This search targets a density of 6.97 g/cm³, within 0.01 g/cm³, for Al2NiRu (Cmmm). The variable is the strain along [100] under uniaxial stress, and PET-MAD-S 1.6 calculations in UPET 0.3.1 supply each value. Only the settings 0, +1, +2 and +3 % enter the calculations, so the answer must come from among them.

The search starts at 0 %, where the result is 7.07 g/cm³. The value so far is too high. Since stretching a crystal usually lowers its density, the search moves to +2 %, which gives 7.00 g/cm³. The linear estimate from the last two runs points to about +2.9 %. We run the nearest available setting, +3 %, and obtain 6.97 g/cm³. This meets the target of 6.97 g/cm³ within the tolerance, so no further runs are needed.